### Protocol: the share of P replaced by As needed for a target band gap of ZnSiP2 (I-42d)

The question is at which share of P replaced by As the band gap of ZnSiP2 (I-42d) reaches 2.037 eV, within 0.010 eV. I answer it with HSE06 calculations in VASP. The set of settings I can compute is fixed to 0, 25, 50, 75 and 100 %, and no other setting can be checked.

The first run, at 25 %, gives 1.946 eV. Too low so far. Since a single point does not tell me the direction, I run at 0 % as well and obtain 2.031 eV. This is close enough to 2.037 eV, so no further run is needed.